The biaxial strain in the (100) plane at which WMo (Cmmm) reaches a given maximum zone-centre phonon frequency without LO shift

The task here is to find the biaxial strain in the (100) plane at which the maximum zone-centre phonon frequency without LO shift of WMo (Cmmm) comes to 245 cm⁻¹, within 2 cm⁻¹. We answer it by calculation with PET-OMat-S in UPET. We are restricted to the settings -2, -1, 0, +1 and +2 %, since these are the only ones for which calculations can be run.

The first run, at 0 %, gives 240 cm⁻¹. Too low, then. To learn which way the value moves, a second run is made at +2 %, yielding 218 cm⁻¹.

The result moved away from the target, so the next run lies on the opposite side, at -2 %. It gives 262 cm⁻¹. The target thus lies between the results at -2 % and 0 %, so the next run is made at -1 %, between the two. It gives 251 cm⁻¹. Here the search finds no suitable setting. The target of 245 cm⁻¹ falls between the results for -1 % and 0 %, yet both miss it by more than the tolerance. The best available choice is 0 %, with 240 cm⁻¹. Linear interpolation between the two results suggests the target would be met at about -0.5 %.